## Candidates from crystals that contain potassium with a target formation energy

Which of 11 crystals that contain potassium has a formation energy of -2.0746 eV/atom, within 0.1000 eV/atom? The formation energy is calculated for one candidate at a time with PBE in VASP.

Earlier calculations give the volume per atom of each candidate:

\begin{tabular}{lr}
\hline
candidate & volume per atom (Å³) \\
\hline
K2WCl6 (Fm-3m) & 27.69 \\
K2SnBr6 (Fm-3m) & 35.47 \\
K4Si7Sn5P12 (Pm) & 25.85 \\
KNaNbSe2 (P3m1) & 27.07 \\
KYZr2O6 (P4/mmm) & 14.01 \\
KZn4AsO3 (P-6m2) & 17.10 \\
KTa2AgO6 (P4/mmm) & 12.91 \\
KNi4Pb2 (I4/mcm) & 18.97 \\
KBi2 (cubic Laves) & 37.08 \\
K2NaCrF6 (Fm-3m) & 14.83 \\
K2NiAgF6 (Fm-3m) & 15.13 \\
\hline
\end{tabular}

Among crystals that contain potassium, a larger volume per atom mostly goes with a higher formation energy, according to earlier results. The search uses this.

Starting with KNaNbSe2 gives a formation energy of -0.6492 eV/atom. Since the value is above the target, a candidate with a smaller volume per atom follows: K2NiAgF6, at 15.13 Å³. Result: -2.0671 eV/atom. The target value -2.0746 eV/atom is met by this crystal, and the search stops.